## Sc2AlP3 (P-6m2): the pressure needed for a wanted mean nearest-neighbour distance

The aim is to find the pressure at which Sc2AlP3 (P-6m2) has a mean nearest-neighbour distance of 2.528 Å, to within 0.004 Å. I use PBEsol in GPAW 26.7.0. I can run calculations only at the following settings: 0, 2.5, 5 and 10 GPa.

The first run, at 2.5 GPa, gives 2.579 Å. Result so far: too high. It is known that pressure usually brings the atoms closer together, which points to 5 GPa. That run gives 2.560 Å. A straight line through the last two runs reaches the target at about 9.2 GPa. The nearest available setting is 10 GPa, which gives 2.527 Å. It matches the target of 2.528 Å within the tolerance. Search complete.